We want to find which of 10 crystals of three elements has a transverse speed of sound of 3.045 km/s, within 0.040 km/s. We calculate the transverse speed of sound for one candidate at a time with PET-OMat-S in UPET 0.3.1. Before the search, we collect the known mean atomic mass of every candidate in a table.

```
candidate,structure,mean atomic mass (u)
Co3AuSn4,C2/m,106.08
Ni2SiGe,P2_1,54.53
SiGe5C6,P31m,38.61
ZnNi2Pb,Heusler,97.49
TaNbAs2,Imm2,105.92
ZrTi3Re8,P3m1,143.71
TiPtSi,half-Heusler,90.34
TiZnO3,R-3,32.25
TaNbMo2,C2/m,116.44
Ni2CN,P4/mmm,35.85
```

The choice follows a trend from earlier results. In crystals of three elements, the transverse speed of sound is mostly lower when the mean atomic mass is higher. The first candidate is Co3AuSn4, and its transverse speed of sound is 1.947 km/s. Since the last value is too low, the next candidate is TiPtSi, with a lower mean atomic mass of 90.34 u. We obtain 2.842 km/s. To raise the result, we look for a crystal with a lower mean atomic mass. Ni2SiGe, at 54.53 u, gives 2.110 km/s. Against the rule of thumb, Ni2SiGe takes us further from the target. The mean atomic mass alone does not decide the outcome, and we go on. Because the result is too low, we move to a lower mean atomic mass and choose TiZnO3 (32.25 u). Its result is 3.034 km/s. The result falls within the tolerance, so this is the crystal the search is after.